Finding the biaxial strain in the (0001) plane that gives Te (P3_121) the wanted band gap

This part concerns Te (P3_121). Using r2SCAN calculations in the unnamed code, I search for the biaxial strain in the (0001) plane at which its band gap is 0.71 eV, give or take 0.02 eV. For this question I am limited to the settings -2, -1, 0, +1 and +2 %, and I cannot place runs between them.

At 0 % I get 0.56 eV. The result lies below the target. To find out which way to go, I added a run at -1 %, with a result of 0.47 eV.

The linear estimate from the last two runs is about +1.7 %. At +2 %, the nearest setting I can use, the result is 0.72 eV. This is within the tolerance, so I stopped the search after three runs.

The table below lists all the runs I have described so far, in the order I made them.

| strain (%) | band gap (eV) |
|---|---|
| 0 | 0.56 |
| -1 | 0.47 |
| 2 | 0.72 |